**Determination of the biaxial strain in the (100) plane that gives YScInN3 (I4mm) a prescribed mean nearest-neighbour distance**

The question considered here is at which biaxial strain in the (100) plane the mean nearest-neighbour distance of YScInN3 (I4mm) reaches 2.2421 Å, to within 0.0030 Å. It is answered by calculations with PET-OMAD-S in UPET 0.3.1. Only the settings -2, -1, 0, +1 and +2 % are accessible to calculation.

A first calculation at 0 % yields 2.2570 Å. The value obtained so far is too high. Since stretching a crystal usually moves its atoms apart, the next run is made at -2 %, which gives 2.2225 Å. Drawing a straight line through the two most recent results, one expects the target at roughly -0.9 %. At -1 %, the nearest setting to this, the value is 2.2412 Å. It agrees with the target of 2.2421 Å within the tolerance, which concludes the search.

A complete list of the runs, arranged in the order in which they were made, is given below.

```json
[
  {"strain (%)": 0, "mean nearest-neighbour distance (Å)": 2.2570},
  {"strain (%)": -2, "mean nearest-neighbour distance (Å)": 2.2225},
  {"strain (%)": -1, "mean nearest-neighbour distance (Å)": 2.2412}
]
```